**Locating the biaxial strain in the (010) plane at which MgSiO3 (C2/c) reaches a set band gap**

Using VASP with PBE, we vary the biaxial strain in the (010) plane for MgSiO3 (C2/c) until its band gap comes to 4.491 eV, within 0.006 eV. The available runs cover -1, -0.5, 0, +0.5 and +1 % and no other settings.

The search begins at 0 %, which gives 4.546 eV.

Too high, but a single run does not tell us the direction. At −1 % the result is 4.598 eV.

From the last two runs, a linear estimate gives +1.06 %. At +1 %, the closest available setting, the result is 4.487 eV.

The target is reached at +1 %, where the value is 4.487 eV.

The runs from this report are summarised below in the order they were made.

```
strain (%)	band gap (eV)
0	4.546
-1	4.598
1	4.487
```